**A crystal with a chosen change in volume per atom from among tin-doped crystals**

We search 9 tin-doped crystals for one with a change in volume per atom of −1.04 % (to within 0.07 %), calculating candidates one by one with PBE+D3(BJ) in VASP.

Earlier calculations give the distance to the site's neighbours of each candidate, listed below.

<table>
<tr><th>candidate</th><th>crystal structure</th><th>defect</th><th>mean distance to neighbours (Å)</th></tr>
<tr><td>Al4Te2SeS</td><td>P3m1</td><td>Sn-doped, cell of 32 atoms</td><td>2.69</td></tr>
<tr><td>In2BiSb</td><td>P4mm</td><td>Sn-doped, cell of 32 atoms</td><td>3.13</td></tr>
<tr><td>GaSe</td><td>P6_3/mmc</td><td>Sn-doped, cell of 32 atoms</td><td>2.64</td></tr>
<tr><td>Ga3InSe3S</td><td>P3m1</td><td>Sn-doped, cell of 32 atoms</td><td>2.64</td></tr>
<tr><td>BiSb3Te2Se4</td><td>Pm</td><td>Sn-doped, cell of 30 atoms</td><td>2.82</td></tr>
<tr><td>RhAsI</td><td>P3m1</td><td>Sn-doped, cell of 27 atoms</td><td>2.61</td></tr>
<tr><td>Bi3SbTe4Se2</td><td>R3m</td><td>Sn-doped, cell of 30 atoms</td><td>3.09</td></tr>
<tr><td>Sb4Te3Se3</td><td>P-1</td><td>Sn-doped, cell of 30 atoms</td><td>3.01</td></tr>
<tr><td>GaIn3S4</td><td>P3m1</td><td>Sn-doped, cell of 32 atoms</td><td>2.67</td></tr>
</table>

In earlier results for tin-doped crystals, candidates with a larger distance to the site's neighbours were mostly those with a smaller change in volume per atom. This informs which one we try next.

1. The first candidate is Sn-doped BiSb3Te2Se4, with a change in volume per atom of −0.62 %.
2. To bring the value down, the search moves to a larger distance to the site's neighbours and takes Sn-doped Sb4Te3Se3 (3.01 Å), which gives −0.71 %.
3. The value is above the target. The next candidate should have a larger distance to the site's neighbours. Sn-doped Bi3SbTe4Se2 has 3.09 Å, and it gives −0.74 %.
4. The result is above the target. Next is Sn-doped In2BiSb, with a larger distance to the site's neighbours of 3.13 Å, giving −1.02 %.

That matches the target of −1.04 %, so this is the crystal sought.